I looked for one of 14 crystals that contain boron with an effective electron mass of 0.14 mₑ within 0.03 mₑ, calculating the candidates one by one with PBEsol in VASP 6.6.1.

Earlier calculations already give us the band gap for every candidate, listed here:

| candidate | structure | band gap (eV) |
|---|---|---|
| AgSnBO4 | I-4 | 0.49 |
| Al6GaBN8 | F-43m | 3.09 |
| Y2Al3BN6 | Cm | 2.03 |
| B4P3N | P6_3mc | 0.64 |
| SrSc2B2O7 | R32 | 4.52 |
| Al3B3PN5 | Cm | 1.01 |
| BPSO3 | P1 | 4.75 |
| Al3BAsP3 | Pmm2 | 0.64 |
| AlInBN3 | Cm | 1.74 |
| Na3Al2AgB2S8 | C2 | 2.46 |
| AlGa2BAs4 | Cm | 0.48 |
| Nb3B3N8 | P-6 | 0.95 |
| B4AsN3 | P-43m | 0.41 |
| Al3BAs4 | Amm2 | 0.40 |

Past results for crystals that contain boron show the band gap and effective electron mass rising together for the most part, with a larger band gap generally meaning a larger effective electron mass. That shaped the order of the search.

The first candidate was Na3Al2AgB2S8, with an effective electron mass of 0.29 mₑ.

That is too high, so the next candidate had a smaller band gap: AlInBN3, at 1.74 eV. It gave 0.31 mₑ.

The value for AlInBN3 moved away from the target rather than towards it, a sign that the band gap alone doesn't decide things. Being above the target, this pointed towards a smaller band gap, so I took Nb3B3N8 next, with a band gap of 0.95 eV, and got 1.03 mₑ.

With Nb3B3N8 the search went backwards, despite the rule of thumb, so the band gap evidently isn't everything. With the result too high, I turned to B4AsN3, which has a smaller band gap (0.41 eV), and obtained 0.30 mₑ.

Since the result is above the target, I picked Al3BAs4, whose band gap is smaller, at 0.40 eV. It came out at 0.13 mₑ.

This crystal fits the target, so no further candidates needed checking.